Identification of a crystal of prescribed formation energy among crystals that contain vanadium

To find which of 17 crystals that contain vanadium has a formation energy of −1.9925 eV/atom within 0.0400 eV/atom, calculations with PBE+D3(BJ) in VASP 6.6.1 were carried out candidate by candidate.

The volume per atom of each candidate, as known from earlier calculations, is listed in the following table.

<table>
<tr><th>candidate</th><th>structure</th><th>volume per atom (Å³)</th></tr>
<tr><td>VInSe2O2</td><td>P-6m2</td><td>15.92</td></tr>
<tr><td>VWO4</td><td>P-6m2</td><td>11.03</td></tr>
<tr><td>VPd2Te4Se2</td><td>P3m1</td><td>22.62</td></tr>
<tr><td>VPt3Se8</td><td>P2/m</td><td>20.05</td></tr>
<tr><td>VSbAs2Cl2</td><td>P3m1</td><td>20.73</td></tr>
<tr><td>VSbS4</td><td>P-6m2</td><td>19.20</td></tr>
<tr><td>TaVMo2Se8</td><td>P-6m2</td><td>20.03</td></tr>
<tr><td>TiVSe2S2</td><td>P3m1</td><td>18.84</td></tr>
<tr><td>NbV3Se4S4</td><td>P-6m2</td><td>18.42</td></tr>
<tr><td>VMoTe3S</td><td>P3m1</td><td>22.07</td></tr>
<tr><td>Ti2V2SeS7</td><td>Pm</td><td>17.73</td></tr>
<tr><td>VGaAs2I2</td><td>Cm</td><td>25.55</td></tr>
<tr><td>LiVBrN</td><td>P-6m2</td><td>12.40</td></tr>
<tr><td>VWMo2S8</td><td>Cm</td><td>17.02</td></tr>
<tr><td>Zr3VSe6S2</td><td>Pm</td><td>22.41</td></tr>
<tr><td>TaVSnS6</td><td>P312</td><td>19.80</td></tr>
<tr><td>TiVTe4</td><td>P2/m</td><td>24.39</td></tr>
</table>

Earlier results for crystals that contain vanadium show that those with a larger volume per atom mostly have a higher formation energy. This relation was used to guide the choice of candidates. First, VGaAs2I2 was calculated, yielding a formation energy of −0.2586 eV/atom. The target having been exceeded, VWO4 was chosen for its smaller volume per atom of 11.03 Å³. Its calculation gave −1.9798 eV/atom. The result matches the target of −1.9925 eV/atom, and the search among the crystals was ended.